### Identification of a crystal with a specified effective electron mass among crystals of four elements

The objective was an effective electron mass of 0.35 mₑ, within 0.02 mₑ, from one of 11 crystals of four elements. Candidates were calculated one after another in VASP with r2SCAN.

Values of minimum direct gap for all candidates, taken from previous calculations, were as follows.

| candidate | structure | minimum direct gap (eV) |
|---|---|---|
| HfGeSn2N4 | Cm | 1.847 |
| AlB2PN2 | I-4m2 | 1.597 |
| Hf2SnPbO6 | Amm2 | 2.834 |
| Al4SbAsP2 | Pmm2 | 1.016 |
| CsNb2BiO7 | P4/mmm | 2.498 |
| Cs2LiInCl6 | R-3m | 3.984 |
| Y2ScIn3N6 | C2 | 1.796 |
| ZrHfSi2O8 | Pm | 4.855 |
| BaSr2Zr3O9 | P4/mmm | 4.108 |
| Li2Ta2CdO7 | I4/mmm | 2.992 |
| SrCa2Ti3O9 | Amm2 | 2.720 |

The candidates were ordered using a trend found in earlier results for crystals of four elements: those with a larger minimum direct gap mostly had a larger effective electron mass.

Cs2LiInCl6 was calculated first. Its effective electron mass came out at 0.83 mₑ. With the result too high, the search moved to a smaller minimum direct gap: Hf2SnPbO6 (2.834 eV), which gave 0.35 mₑ. This crystal matched the requirement, and the search ended after two runs.